Among 10 crystals of three elements, a crystal with a band gap of 3.025 eV, within 0.100 eV, was sought by calculating the band gap of one candidate after another with PBEsol+D3(BJ) in GPAW. Before the calculations, the structures were relaxed with PBEsol.

Each candidate's mean atomic mass, which is known in advance, appears in the following table.

\begin{tabular}{lrr}
\hline
candidate & structure & mean atomic mass (u) \\
\hline
Al3Ga5N8 & P3m1 & 34 \\
GaCu6Sn & Pmm2 & 71 \\
Ba3LiN & P6\_3/mmc & 87 \\
LiNO3 & R-3c & 14 \\
Ga3Sb2P & P3m1 & 81 \\
Ga3AlN4 & Cm & 37 \\
BaAuBi & P6\_3/mmc & 181 \\
AlGa2N3 & Cc & 35 \\
GaAgO2 & P6\_3/mmc & 52 \\
Ga2SbN & Pm & 69 \\
\hline
\end{tabular}

Earlier results for crystals of three elements show that those with a higher mean atomic mass mostly have a smaller band gap, and this trend guided the choice.

1. Starting with AlGa2N3, the calculation gives a band gap of 2.555 eV.
2. The value being too low, the search turns to LiNO3, which has a lower mean atomic mass (14 u). Its calculated value is 3.064 eV.

This crystal is therefore the one that was sought, and the search ended there.